Finding the share of Si replaced by Ge that gives Si2N2O (Cmc2_1) a chosen formation energy

The aim is to find the share of Si replaced by Ge that gives Si2N2O (Cmc2_1) a formation energy of -1.1825 eV/atom, to within 0.0400 eV/atom. Runs with PBEsol in the unnamed plane-wave code settle the question. Runs are available only at the following settings: 0, 25, 50 and 75 %.

The search starts at 25 %, which gives -1.4524 eV/atom. Since the result lies below the target and one run says nothing about the trend, a second run is made at 0 %. It yields -1.7321 eV/atom. A straight line through the last two runs reaches the target at about 49 %. The nearest available setting is 50 %, which gives -1.1736 eV/atom. This result is close enough to the target of -1.1825 eV/atom, and the search stops after three runs.